### A target electron affinity among films that contain gallium

We are looking among 9 films that contain gallium for one with an electron affinity of 3.813 eV, give or take 0.060 eV. Each candidate is calculated separately with HISS in the unnamed plane-wave code. The atoms sit where a prior HSE06 relaxation put them.

Earlier calculations give the band gap of each candidate. The table below lists them.

| candidate | crystal structure | film | band gap (eV) |
|---|---|---|---|
| Ga2O3(100) | Pbcn | 7.4 Å | 5.1 |
| GaAg2BS4(100) | I-4 | 8.2 Å | 3.2 |
| SrAlGaSe4(100) | P4/nbm | 7.7 Å | 3.8 |
| RbGaSbH(11-20) | P3m1 | 6.5 Å | 1.8 |
| GaBiO3(001) | Pcca | 14.9 Å | 3.5 |
| Ga2GeTe(110) | I-42d | 12.6 Å | 1.3 |
| Ga2In2Te5S(010) | Cm | 8.3 Å | 2.3 |
| Zn2GaNO2(100) | Cmc2_1 | 14.4 Å | 3.6 |
| Al2Ga3SbP4(11-20) | R3m | 7.9 Å | 1.7 |

For films that contain gallium, earlier results point to a pattern: when the band gap is larger, the electron affinity is mostly smaller. We choose candidates with that in mind.

For RbGaSbH(11-20), the first candidate, the electron affinity is 2.466 eV.

Below the target, so a smaller band gap is next: Ga2GeTe(110) with 1.3 eV. Result: 3.830 eV.

That is close enough to 3.813 eV. This crystal is the answer, and the search took two runs.